# Selecting from selenium vacancies by defect formation energy

The question is which of 13 selenium vacancies has a defect formation energy of 1.17 eV, within 0.10 eV. The defect formation energy is calculated with PBE+D3(BJ) in VASP 6.6.1, one candidate at a time.

The following table gives, for each candidate, the maximum shift of a host atom obtained in earlier calculations.

```
candidate,crystal structure,defect,max. shift of a host atom (Å)
NbW3Se8,Pmm2,"Se vacancy (site 4 of 4), cell of 23 atoms",0.15
Nb3MoSe4S4,Pm,"Se vacancy (site 2 of 4), cell of 23 atoms",0.30
Ta3MoSe8,Cm,"Se vacancy (site 4 of 8), cell of 23 atoms",0.42
ZrSnSeS3,P3m1,"Se vacancy, cell of 23 atoms",0.06
ZrSe2,CdI2 type,"Se vacancy, cell of 26 atoms",0.31
Hf2TeSe3,P2_1/m,"Se vacancy (site 1 of 3), cell of 23 atoms",0.09
GeSnSe3S,P3m1,"Se vacancy (site 3 of 3), cell of 23 atoms",0.14
Sb2Se3,R-3m,"Se vacancy (3-fold site), cell of 34 atoms",0.16
PtSnSe2S2,P3m1,"Se vacancy (next to 3 Sn), cell of 23 atoms",1.31
WSeS,P-3m1,"Se vacancy, cell of 23 atoms",0.08
GaIn3TeSe3,P3m1,"Se vacancy (site 3 of 3), cell of 31 atoms",0.29
WMo3Se8,Pmm2,"Se vacancy (site 4 of 4), cell of 23 atoms",0.08
NbSeS,P-3m1,"Se vacancy, cell of 23 atoms",0.41
```

Earlier results for selenium vacancies show that those with a larger maximum shift of a host atom mostly have a lower defect formation energy. The choice of candidate follows this rule.

1. First, the Se vacancy in ZrSnSeS3 is calculated, giving 3.41 eV.
2. Too high. Moving to a larger maximum shift of a host atom, the next candidate is the Se vacancy in Ta3MoSe8 (0.42 Å), which gives 2.70 eV.
3. The last two results, joined by a straight line, point to a maximum shift of a host atom of about 1.20 Å. Of the remaining crystals, the Se vacancy in PtSnSe2S2, with 1.31 Å, is closest and gives 1.26 eV.

The result meets the target of 1.17 eV within the tolerance, so this is the crystal sought.